Finding the right band gap among crystals of space group C2/m

Which of 12 crystals of space group C2/m has a band gap of 6.68 eV, within 0.20 eV? We calculate the band gap for one candidate at a time with HSE06 in the unnamed code. We used crystal structures relaxed earlier with r2SCAN.

We already know the mean atomic mass of each candidate, collected in the table below.

```
candidate   mean atomic mass (u)
CdSn5Se6                      98
YSc4N5                        34
Sc2AlIn2N5                    42
Nb2Se5                        83
V3MoO8                        31
GeSnTe2                      112
Al2O3                         20
Cd4PbSe5                     105
NbAlO4                        31
LuNbO4                        55
CrPb2O5                       68
Sc3GaN4                       33
```

Earlier results for crystals of space group C2/m show that those with a higher mean atomic mass mostly have a smaller band gap, which helps guide the choice here.

The search opens with Sc2AlIn2N5, and its band gap is 2.69 eV.

That is too low, so we turn to a crystal with a lower mean atomic mass: Al2O3, whose mean atomic mass is 20 u. It gives 6.57 eV.

It therefore matches the target of 6.68 eV, and the search is complete.